Screening crystals that contain oxygen for a chosen value of the bulk modulus

Here the search runs over 13 crystals that contain oxygen, seeking a bulk modulus of 97.04 GPa within 5.00 GPa. We compute one candidate at a time, with MACE-MPA-0+D3(BJ) in MACE. For reference, the table below lists the formation energy of every candidate, taken from earlier calculations.

```
candidate	formation energy (eV/atom)
Li2MgO2 (P-3m1)	-2.39
NbAsO4 (P-1)	-2.14
Bi4PClO4 (C2/m)	-1.10
Mg5Zn2O7 (C2/m)	-2.55
BaSrZrTiO6 (I-4)	-3.40
SrSc2TiO6 (Imm2)	-3.42
LaLuAl2O6 (P-3m1)	-3.41
Cs2HgS2O6 (R-3m)	-1.59
LaAlSi2O7 (C2)	-3.23
YAlGa2O6 (R3)	-2.73
CaZnO2 (R3m)	-2.22
SiSn3O8 (Immm)	-2.10
ZrTiSi2N4O2 (P1)	-1.78
```

We choose with a rule drawn from earlier results for crystals that contain oxygen: a higher formation energy mostly means a lower bulk modulus.

Our first choice is Bi4PClO4. Its bulk modulus is 57.07 GPa. That is too low, so next we take a crystal with a lower formation energy: Cs2HgS2O6, whose formation energy is -1.59 eV/atom. It gives 37.14 GPa. Contrary to the rule of thumb, Cs2HgS2O6 takes us further from the target. The formation energy is clearly not the only factor, and the search goes on. To bring the value up, we pick Mg5Zn2O7, whose formation energy of -2.55 eV/atom is lower. This yields 164.47 GPa. From a straight line through the last two results, the target should lie at a formation energy of about -2.04 eV/atom. Among the remaining crystals, SiSn3O8 is closest with -2.10 eV/atom. Its result is 201.03 GPa. Here the rule of thumb fails, since SiSn3O8 moves the result away from the target. We bear in mind that the formation energy is not all that counts and continue. To bring the value down, we pick ZrTiSi2N4O2, whose formation energy of -1.78 eV/atom is higher. This yields 93.74 GPa. So this crystal is the answer, matching 97.04 GPa closely enough.